Using PBE in VASP, we calculated the maximum atomic spin moment for one candidate at a time in order to find which of 11 crystals of space group R3m that contain sulfur reaches 2.647 μB within 0.200 μB.

The mean nearest-neighbour distance of each candidate, as obtained in earlier calculations, appears in the table below.

```
candidate	mean nearest-neighbour distance (Å)
LaFeS3	2.396
V4SeS7	2.336
GdAgS2	2.581
NaCrSeS	2.578
EuTlSeS	2.973
FeAgSO	2.246
MnCdS2	2.455
CdNiS2	2.319
Mn4Te2SeS	2.574
LiCrSeS	2.499
CrAgS2	2.412
```

For crystals of space group R3m that contain sulfur, previous calculations indicate that those with a larger mean nearest-neighbour distance mostly also have a larger maximum atomic spin moment, and the next candidate was chosen on this basis.

The first candidate, V4SeS7, gave a maximum atomic spin moment of 0.970 μB. With the result below the target, the search moved to LiCrSeS, whose mean nearest-neighbour distance is larger at 2.499 Å, and obtained 2.952 μB. A linear estimate based on the two latest results puts the target near a mean nearest-neighbour distance of 2.474 Å. The nearest remaining candidate is MnCdS2, with 2.455 Å, which yielded 4.327 μB. Against expectation, MnCdS2 took the value further from the target. The mean nearest-neighbour distance therefore does not determine the outcome on its own, and the search proceeded. Since the value was too high, LaFeS3 was calculated next, its mean nearest-neighbour distance of 2.396 Å being smaller. The result was 2.770 μB. This crystal thus satisfies the target of 2.647 μB and concludes the search.